At which pressure does the basal-plane Drude plasma energy of NbSe2 (P6_3/mmc) reach 3.582 eV, within 0.009 eV? PBE+D3(BJ) calculations in VASP 6.6.1 answer this. Only the settings 0, 1, 2 and 3 GPa can be computed.

At 2 GPa, the first run yields 3.627 eV. The value lies above the target. With one point the direction is unknown, so a second run follows at 3 GPa, giving 3.692 eV. A straight line through the two latest results meets the target near 1.3 GPa, so the next run uses 1 GPa and gives 3.578 eV. The result lies close enough to 3.582 eV, within the tolerance, and the search is complete.